This search goes through 13 films with (11-20) faces to find an ionisation energy of 5.46 eV, within 0.05 eV. One candidate is calculated at a time, using PBE+D3(BJ) in CP2K. Before these calculations, the structures had been relaxed with PBEsol. Earlier calculations give the band gap for each candidate, as listed below.

| candidate | crystal structure | film | band gap (eV) |
|---|---|---|---|
| MgZnO2(11-20) | – | 8 Å, Zn at the surface | 2.0 |
| AlGaO3(11-20) | R3c | 4.9 Å | 2.0 |
| In2SbAs(11-20) | P3m1 | 8.9 Å | 1.0 |
| Cd5TeSeS3(11-20) | R3m | 6.4 Å | 1.6 |
| GaAs(11-20) | wurtzite | 12.0 Å | 1.2 |
| Zn3CdO4(11-20) | P3m1 | 6.6 Å | 1.2 |
| Zn3HgS4(11-20) | P3m1 | 9.6 Å | 1.7 |
| ZnS(11-20) | wurtzite | 11.3 Å | 2.6 |
| Ga2InAs2P(11-20) | P3m1 | 6.1 Å | 0.4 |
| Mg2AsI(11-20) | R3m | 8.8 Å | 1.4 |
| Al2In3Sb4As(11-20) | R3m | 6.7 Å | 0.2 |
| Zn3TeSeS(11-20) | P3m1 | 4.0 Å | 2.8 |
| Al4SbAsP2(11-20) | R3m | 4.0 Å | 1.9 |

For films with (11-20) faces, earlier results show that the ionisation energy is mostly higher where the band gap is larger. This helps in choosing which candidate to try.

For a start, Zn3TeSeS(11-20) is taken. Its ionisation energy is 5.62 eV.

That is too high, so the next candidate has a smaller band gap: ZnS(11-20), with 2.6 eV. It gives 6.14 eV.

The result for ZnS(11-20) moved away from the target, against the rule of thumb. So the band gap is not all that counts. The search goes on. Since the value is too high, Zn3HgS4(11-20) is chosen next for its smaller band gap, 1.7 eV. It gives 5.79 eV.

The last two results, on a straight line, point to a band gap of about 0.9 eV. Among those left, In2SbAs(11-20) is closest with 1.0 eV. Its result is 4.90 eV.

A straight line through the last two results reaches the target at a band gap near 1.4 eV. Next is Mg2AsI(11-20), closest at 1.4 eV, which gives 5.24 eV.

Joining the last two results by a straight line suggests a band gap of about 1.7 eV. Cd5TeSeS3(11-20), at 1.6 eV, is the nearest remaining candidate and gives 5.50 eV.

That matches the target of 5.46 eV, so this is the crystal sought. The search stops here.